Results of the band gap search over crystals that contain gallium

Here is the search for a band gap of 1.1 eV, within 0.1 eV, among 10 crystals that contain gallium. Each candidate was calculated in turn with PBE+D3 in GPAW. All structures had been relaxed beforehand with r2SCAN.

For guidance I had the mean atomic mass of all candidates already, as in this table.

| candidate | structure | mean atomic mass (u) |
|---|---|---|
| Al5Ga3Sb3As5 | Cm | 67.75 |
| Al2GaSb2As | Imm2 | 73.69 |
| Ga6Sb5As | Cm | 91.84 |
| Al5Ga3As8 | Cm | 58.97 |
| Al5Ga3Sb8 | Cm | 82.38 |
| AgGaS2 | I-42d | 60.43 |
| Al5Ga3Sb7As | P1 | 79.46 |
| AlGa2In2As5 | Cm | 77.07 |
| GaInAg2Se4 | I-4 | 89.52 |
| AlGaBi2 | Pmc2_1 | 128.67 |

The guide here was a trend from earlier results for crystals that contain gallium, in which a higher mean atomic mass mostly comes with a smaller band gap.

First up was GaInAg2Se4, with a result of 0.2 eV. Too low, so I picked Al5Ga3As8, whose mean atomic mass of 58.97 u is lower. Its result was 1.1 eV. That puts it within the tolerance, so I stopped the search with this crystal.